The task is to find the biaxial strain in the (0001) plane at which the volume per atom of ZrTiPb2O6 (R3m) reaches 13.447 Å³, within 0.020 Å³. This is answered by calculations with r2SCAN in the unnamed code. The settings for which runs can be made are limited to -1, -0.5, 0, +0.5 and +1 %. Values between or beyond these cannot be calculated.

At 0 %, the first calculation yields 13.525 Å³.

The result so far is too high, and since stretching a crystal usually gives it more volume, the setting -1 % is the appropriate next step. It gives 13.352 Å³.

The straight line through the two most recent results meets the target at roughly -0.45 %. At -0.5 %, the nearest setting available, the result is 13.438 Å³.

This is within the tolerance, and the search ends here.